Crystals that contain manganese: screening by shear modulus

For 10 crystals that contain manganese, the shear modulus is not yet known. The crystal that reaches 114.9 GPa, within 4.0 GPa, is located by calculating the candidates successively with PET-OMat-S in UPET 0.3.1.

Previous calculations have established the volume per atom of all candidates. The values are collected in the table that follows.

| candidate | structure | volume per atom (Å³) |
|---|---|---|
| La4MnFe3Si4 | I-42m | 20.448 |
| MnCrSe2 | P-3m1 | 18.866 |
| MnFe2Ni9 | P4/mmm | 11.105 |
| NbMnAs2 | P-3m1 | 16.974 |
| MnAl2RePb2 | P-4m2 | 19.882 |
| MnCoPt2 | P3m1 | 14.187 |
| V2MnCuSe7 | C2 | 23.903 |
| NbMnB | P-62m | 11.246 |
| MnFe2Ni7Pt2 | Pmmm | 12.029 |
| MnCo3 | Pmmm | 10.776 |

The selection is guided by a trend found earlier for crystals that contain manganese: those with a larger volume per atom tend to have a lower shear modulus.

For MnCrSe2, the first candidate, the calculation yields 27.3 GPa. As the result falls short of the target, the next candidate should have a smaller volume per atom. MnCo3, with 10.776 Å³, gives 117.5 GPa. The search thus ends with this crystal, whose value matches the target of 114.9 GPa within the tolerance.